## Selecting from crystals of three elements by transverse speed of sound

The task is to find, among 11 crystals of three elements, the one with a transverse speed of sound of 1.739 km/s within 0.070 km/s. Calculations with CHGNet 0.3.0 in the chgnet package treat the candidates one by one. Each candidate already has a calculated mean nearest-neighbour distance from earlier work, listed here:

\begin{tabular}{lr}
\hline
candidate & mean nearest-neighbour distance (Å) \\
\hline
MgCo2O3 (P3m1) & 1.995 \\
ZrSO (P2\_13) & 2.270 \\
Re2MoO9 (P4/mmm) & 1.891 \\
HfVO4 (Pmn2\_1) & 1.937 \\
TaWO5 (Amm2) & 1.933 \\
ScFe3O6 (R3) & 2.005 \\
WMo3O12 (Im-3m) & 1.924 \\
TaRuO4 (Cmmm) & 2.017 \\
Er2Si2O7 (C2/m) & 1.752 \\
W3MoO12 (Cm) & 1.844 \\
KSbO3 (R-3) & 2.142 \\
\hline
\end{tabular}

The search relies on a trend from earlier results for crystals of three elements: where the mean nearest-neighbour distance is larger, the transverse speed of sound is mostly lower. The first result, for ScFe3O6, is 3.309 km/s. Too high. A candidate with a larger mean nearest-neighbour distance follows, namely ZrSO at 2.270 Å, and yields 1.732 km/s. The crystal therefore fits the target, which ends the search.